**Setting the lattice parameter c of HgPbSe2 (P-6m2) through the pressure**

For HgPbSe2 (P-6m2), I look for the pressure at which the lattice parameter c comes to 16.5904 Å, within 0.0300 Å, using PBE+D3(BJ) in VASP. I can run the calculations at 0, 0.5, 1 and 2 GPa and at no other settings.

The first run, at 1 GPa, gives 16.2568 Å. So far the value comes out too low. I choose 0.5 GPa next because pressure usually shortens the lattice parameters, and it gives 16.3988 Å.

The linear estimate from the last two runs puts the target at about −0.17 GPa. At 0 GPa, the closest setting I can use, the value is 16.5872 Å. This lies within the tolerance, so I stop the search.